A search through crystals of three elements for a specific band gap

Out of 10 crystals of three elements, the goal is one with a band gap of 2.15 eV, within 0.20 eV. Candidates are calculated one after another with HSE06 in VASP. Before these calculations, the structures had been relaxed with a different method, PBE+D3(BJ).

The mean atomic mass is already known for every candidate, as listed below.

| candidate | structure | mean atomic mass (u) |
|---|---|---|
| TiSnSe4 | P2/m | 80.41 |
| HfSnTe4 | P-3m1 | 134.60 |
| W2SeS3 | P3m1 | 90.47 |
| BaSnF4 | P4/nmm | 55.34 |
| Ag2ICl | P4mm | 94.52 |
| TiAsCl | P3m1 | 52.75 |
| YScCl6 | R3 | 43.32 |
| NiICl | R3m | 73.68 |
| ZnPbTe2 | P6_3mc | 131.94 |
| Sb4Te3Se3 | C2/m | 110.68 |

A rule of thumb from earlier work on crystals of three elements: where the mean atomic mass is higher, the band gap is mostly smaller. This guides the choice here.

The first candidate is Sb4Te3Se3, and its band gap comes out at 0.00 eV. We are below the target, so I chose NiICl, which has a lower mean atomic mass (73.68 u). The calculation gives 2.03 eV. So this crystal is the one, found after two runs.